A density of 4.106 g/cm³, to within 0.200 g/cm³, is sought among 10 crystals of three elements. One candidate at a time is calculated with PW91 in ABINIT.

For each candidate, the mean atomic mass is available in advance, as shown below.

| candidate | structure | mean atomic mass (u) |
|---|---|---|
| ZnCd3O4 | P-43m | 58.3 |
| MgCuBi | half-Heusler | 98.9 |
| WSiC2 | R3m | 59.0 |
| TiMoSi2 | P-6m2 | 50.0 |
| CuAgCl2 | P4/mmm | 60.6 |
| Pb2SeS | P4/mmm | 131.4 |
| NaCuCl2 | P4/mmm | 39.4 |
| NaLiH2 | P4/mmm | 8.0 |
| Li3AgCl4 | Pm-3m | 33.8 |
| KNbO3 | R3m | 36.0 |

Among crystals of three elements, those with a higher mean atomic mass have mostly been found to have a higher density as well. The choice is guided accordingly. The search is begun with MgCuBi, for which 7.412 g/cm³ is obtained. Too high a value calls for a lower mean atomic mass, and TiMoSi2, with 50.0 u, is calculated next, yielding 5.513 g/cm³. A straight line through the last two results puts the target at a mean atomic mass of about 13.8 u. Of the remaining candidates, NaLiH2 comes nearest (8.0 u) and gives 1.152 g/cm³. By a straight line through the last two points, the target lies near a mean atomic mass of 36.4 u. KNbO3, with 36.0 u, comes closest and gives 4.482 g/cm³. A straight line through the last two results puts the target at a mean atomic mass of about 32.8 u. Of the candidates left, Li3AgCl4 comes nearest, at 33.8 u. It gives 2.931 g/cm³. On the basis of the results obtained and the rule by which the search was guided, the wanted crystal is expected to have a mean atomic mass between 33.8 u and 36.0 u. No untried candidate falls within this range, and the search is therefore closed without a match. The closest result, 4.482 g/cm³, was obtained for KNbO3.